This memo reports a search among 10 sheets that contain platinum for one with an electron affinity of 4.956 eV, to within 0.020 eV. Candidates are calculated one after another with HSE06@PBE using GPAW 26.7.0. The crystal structures had been relaxed with PBE+D3(BJ) before these calculations. Earlier calculations give the band gap for every candidate, as listed below.

```
candidate                            form  band gap (eV)
Hf4PtSe2S8                   single layer            1.6
PtS2                   parallel, S over S            2.1
PtTe2                        single layer            1.0
PdPtCl4                          2 layers            2.4
HfPtS4                       single layer            1.5
PtSnS4                           3 layers            1.9
PtO2                         single layer            3.2
PtSe2       parallel, Se over a deeper Se            0.5
HfPt2Se6                         2 layers            1.1
HfPtSe4                          2 layers            1.0
```

As earlier results for sheets that contain platinum show, a larger band gap usually means a larger electron affinity. Candidates are chosen with this in mind. First up is HfPtSe4, at 4.575 eV. Since the result falls short, PtS2 is chosen for its larger band gap of 2.1 eV. Result: 4.473 eV. Against expectation, PtS2 lands further from the target. Band gap alone does not decide the outcome, and the search goes on. With the result too low, the search moves to PtO2, whose band gap is 3.2 eV, a larger value. It yields 4.947 eV. Since this crystal fits, the search stops after three runs.